**Search of crystals of four elements for a target formation energy**

Which of 15 crystals of four elements has a formation energy of −2.8846 eV/atom within 0.1000 eV/atom? Candidates are calculated one at a time with WC in SIESTA. The mean atomic mass of each candidate is already known and is listed below.

| candidate | structure | mean atomic mass (u) |
|---|---|---|
| MgZn2Cd3O6 | P3m1 | 49.02 |
| Pb4Te2SeS | P4/mmm | 149.38 |
| LiTlSnSb2 | P-4m2 | 114.71 |
| KLiNb2O6 | R3 | 32.78 |
| Al2AgAsSe2 | I-4m2 | 65.78 |
| MgHgPb2As4 | I-4 | 117.37 |
| CaCdPF | P4/nmm | 50.62 |
| Cs4NiPdBi4 | C2/m | 153.27 |
| K2Na2AsCl | Pmn2_1 | 39.09 |
| CuAgPdBi | F-43m | 121.70 |
| MnFeCo3Pt3 | R-3m | 109.10 |
| RbLiCu2Te2 | P-3m1 | 79.12 |
| Sr2ZrTiO6 | Fm-3m | 41.03 |
| BaCaTi2O6 | Amm2 | 36.91 |
| ScZn2Al3O8 | R-3m | 27.48 |

The choice of candidate follows a trend seen in earlier results for crystals of four elements. There, a higher mean atomic mass mostly comes with a higher formation energy. Candidate 1: LiTlSnSb2. Result: −0.0274 eV/atom. The last value is too high. Moving to a lower mean atomic mass, the next candidate is ScZn2Al3O8, with 27.48 u. It gives −2.9049 eV/atom. The target of −2.8846 eV/atom is met by this crystal, and the search stops here.